The question was at which uniaxial strain along x the volume per atom of TiO2 (anatase) reaches 10.76 Å³, to within 0.02 Å³. I've tried to answer it with LDA calculations in the unnamed code. Bear in mind that the only settings available for runs are -3, -2.4, -1.8, -1.2, -0.6 and 0 %.

A first calculation at 0 % came out at 11.02 Å³.

So far the value had come out too high. As stretching a crystal usually gives it more volume, the sensible next step was -0.6 %, and that run gave 10.95 Å³.

Going by a straight line through the two most recent runs, the target should lie near -2.23 %. I used the nearest available setting, -2.4 %, which gave 10.75 Å³.

That falls within the tolerance, so no further runs were needed.